Here the question is which of 11 crystals of space group P4/mmm has a formation energy of -1.54 eV/atom, within 0.08 eV/atom. To answer it, I calculate the formation energy with PBE in VASP 6.6.1, one crystal at a time. The following table lists the mean nearest-neighbour distance for every candidate, as known from earlier calculations.

\begin{tabular}{lr}
\hline
candidate & mean nearest-neighbour distance (Å) \\
\hline
CsNaAu2 & 3.202 \\
Sr2TlAgO4 & 2.249 \\
ScGaN2 & 2.206 \\
SrCoSO2 & 2.209 \\
Sr2ScBiO6 & 2.220 \\
TiVAl2 & 2.738 \\
ZrHfCd2O6 & 2.222 \\
TiGa5Co & 2.539 \\
PdIrSi2 & 2.617 \\
TaAl5CuW & 2.686 \\
Ca2NbVO6 & 2.095 \\
\hline
\end{tabular}

Earlier results on crystals of space group P4/mmm link a larger mean nearest-neighbour distance to a higher formation energy in most cases, and I rely on that when picking candidates.

I begin the search with ZrHfCd2O6 and obtain a formation energy of -2.21 eV/atom. The result lies below the target. Next I take TiGa5Co, with a larger mean nearest-neighbour distance of 2.539 Å, and obtain -0.33 eV/atom. If I draw a straight line through the last two results, the target falls at a mean nearest-neighbour distance of about 2.335 Å. The closest remaining candidate is Sr2TlAgO4, at 2.249 Å, and it yields -1.42 eV/atom. After three runs, I end the search here. Going by the results so far and the rule I used to choose candidates, the crystal I am looking for should have a mean nearest-neighbour distance between 2.222 Å and 2.249 Å. None of the crystals I have not yet tried falls in that range. The closest I came was Sr2TlAgO4, with -1.42 eV/atom.